**A search of crystals that contain cobalt for a chosen density of states near the Fermi level**

Calculations with RPBE in Elk 10.4.9 are used, one candidate at a time, to find which of 9 crystals that contain cobalt reaches a density of states near the Fermi level of 0.44 states/eV per atom, allowing 0.02 states/eV per atom. The geometries are taken from an earlier relaxation carried out with PBE.

Already known for all of them, the mean atomic mass is shown in the following table.

\begin{tabular}{lrr}
\hline
candidate & structure & mean atomic mass (u) \\
\hline
NbGaCo2 & P4/mmm & 70.12 \\
TiNbCo2 & P4/mmm & 64.66 \\
CoNiSn2 & Pnnm & 88.76 \\
CoNiSi2 & Pmn2\_1 & 43.45 \\
NbCo2 & cubic Laves & 70.26 \\
CoSi & CsCl type & 43.51 \\
CoSi & zinc blende & 43.51 \\
NbAlCo2 & P4/mmm & 59.44 \\
AlCo & CsCl type & 42.96 \\
\hline
\end{tabular}

For crystals that contain cobalt, earlier calculations indicate that where the mean atomic mass is higher, the density of states near the Fermi level is mostly higher as well. This trend steers the search.

The search opens with NbAlCo2, for which the result is 0.74 states/eV per atom. To bring the result down, a crystal with a lower mean atomic mass is needed, and CoSi (CsCl type), with a mean atomic mass of 43.51 u, gives 0.82 states/eV per atom. With CoSi (CsCl type) the value went the wrong way, despite what the mean atomic mass suggested, so more than the mean atomic mass is at work here. Further candidates follow. Since the result lies above the target, the next candidate should have a lower mean atomic mass. The crystal AlCo, with 42.96 u, gives 0.43 states/eV per atom. This result lies within the tolerance, and the crystal is the one sought.